The maximum zone-centre phonon frequency without LO shift of crystals that contain aluminium and the search for a match

Among 12 crystals that contain aluminium, we seek one whose maximum zone-centre phonon frequency without LO shift is 442.46 cm⁻¹, within 10.00 cm⁻¹. Calculations with r2SCAN in the unnamed code check the candidates one at a time.

The mean nearest-neighbour distance of every candidate is already known from earlier calculations. Here they are.

```json
[
  {"candidate": "YAlO3 (R32)", "mean nearest-neighbour distance (Å)": 2.0073},
  {"candidate": "Al3Rh (Cu3Au type)", "mean nearest-neighbour distance (Å)": 2.7187},
  {"candidate": "TiAlWC (P6_3mc)", "mean nearest-neighbour distance (Å)": 2.2713},
  {"candidate": "Al4GaP5 (I-4)", "mean nearest-neighbour distance (Å)": 2.3696},
  {"candidate": "AlGaCu2S4 (I-4)", "mean nearest-neighbour distance (Å)": 2.2778},
  {"candidate": "AlGa3Sb2As2 (Cm)", "mean nearest-neighbour distance (Å)": 2.5105},
  {"candidate": "ScAlN2 (P4/mmm)", "mean nearest-neighbour distance (Å)": 2.1529},
  {"candidate": "Al2In2BiP3 (Amm2)", "mean nearest-neighbour distance (Å)": 2.4819},
  {"candidate": "AlGaAg2Se4 (I-4)", "mean nearest-neighbour distance (Å)": 2.4666},
  {"candidate": "AlInCu2O4 (P-3m1)", "mean nearest-neighbour distance (Å)": 1.8966},
  {"candidate": "AlGa2AsP2 (P3m1)", "mean nearest-neighbour distance (Å)": 2.3804},
  {"candidate": "Al2Os (I4/mmm)", "mean nearest-neighbour distance (Å)": 2.6037}
]
```

Earlier results for crystals that contain aluminium show a pattern. Those with a larger mean nearest-neighbour distance mostly have a lower maximum zone-centre phonon frequency without LO shift. This guides the choice of the next candidate.

AlGaAg2Se4 comes first. It gives 348.52 cm⁻¹.

That falls short. Next is AlGaCu2S4, whose mean nearest-neighbour distance is smaller at 2.2778 Å. The calculation yields 436.90 cm⁻¹.

The result is within the tolerance of the target value. This crystal is the answer.